### Which biaxial strain in the (001) plane gives TiSiO4 (Pmmm) the wanted band gap

I looked for the biaxial strain in the (001) plane at which the band gap of TiSiO4 (Pmmm) comes to 2.195 eV, within 0.006 eV, using mBJ in VASP. Before these calculations, the structures were relaxed with PBEsol, a different method. Settings other than -3, -2, -1 and 0 % cannot be run.

The first setting is 0 %. The result is 2.309 eV. With the first run at the limit of the range giving a value that was too high, every remaining setting lies on one side of it. Next in line was -2 %, which gave 2.238 eV. A straight line through the last two runs reaches the target at about -3.2 %. The nearest available setting is -3 %, which gives 2.195 eV. The result is within the tolerance. The search is finished after three runs.